We seek, among 11 sheets that contain aluminium, a crystal with a band gap of 2.1 eV. A deviation of 0.2 eV is accepted. Each candidate is calculated separately with PBEsol, using VASP 6.6.1. The mean nearest-neighbour distance of each candidate is known from earlier calculations. The values are listed below.

```
candidate    mean nearest-neighbour distance (Å)
TaAlTe2Se2                                 2.610
AlGaIn2SeS3                                2.365
AlCl3                                      2.322
TaAlTe4                                    2.759
Al3GaIn2S9                                 2.352
MgAl2Se4                                   2.399
AlGa2In3S6                                 2.413
AlSbTe3                                    2.860
AlGa2Sb3Se9                                2.635
AlB2N3                                     1.516
AlFeP2S6                                   2.136
```

Among sheets that contain aluminium, a larger mean nearest-neighbour distance mostly goes with a smaller band gap. We use this to guide the search.

We begin with MgAl2Se4. The result is 1.3 eV. This is too low. The next candidate should have a smaller mean nearest-neighbour distance. We take AlCl3, with a mean nearest-neighbour distance of 2.322 Å. It gives 5.6 eV. Too high. We move to a larger mean nearest-neighbour distance and select AlGaIn2SeS3, with 2.365 Å. There the value is 2.1 eV. The search is complete after three runs. This is the crystal sought.